Which of 12 films that contain silicon has a work function of 4.154 eV, within 0.060 eV? The work function is calculated with PBEsol in Quantum ESPRESSO 7.5, one candidate at a time. The table below lists the mean nearest-neighbour distance of each candidate, taken from earlier calculations.

```
candidate       crystal structure                     film  mean nearest-neighbour distance (Å)
CaSi2(11-20)                 R-3m                    5.8 Å                                 2.55
CoNiSiGe(010)              Pmn2_1                   15.8 Å                                 2.29
CoRuSi2(110)               P4/mmm                    8.1 Å                                 2.35
TiNiSi2(100)                 Pmmn                    3.8 Å                                 2.33
TiSi2(001)                   Cmcm                    5.3 Å                                 2.48
Zr2Si(100)                 I4/mcm                    6.6 Å                                 2.70
Si5GeC2(11-20)                R3m                    8.2 Å                                 2.07
SrSi2(001)                 P4_132                    6.5 Å                                 2.61
Hf2TiSi3(100)                   –  10 Å, Ti at the surface                                 2.53
ZrTiSi2(010)               Pmc2_1                   10.3 Å                                 2.50
NiPdSi2(100)               Pmn2_1                   10.2 Å                                 2.30
TiSi(001)                       –  10 Å, Si at the surface                                 2.45
```

The choice is guided by earlier results for films that contain silicon: those with a larger mean nearest-neighbour distance mostly have a smaller work function. SrSi2(001) is the first candidate. Its work function is 3.451 eV. Too low. Next comes TiSi(001), whose mean nearest-neighbour distance is smaller at 2.45 Å, and it gives 4.141 eV. The search is complete, since this crystal's result is within the tolerance.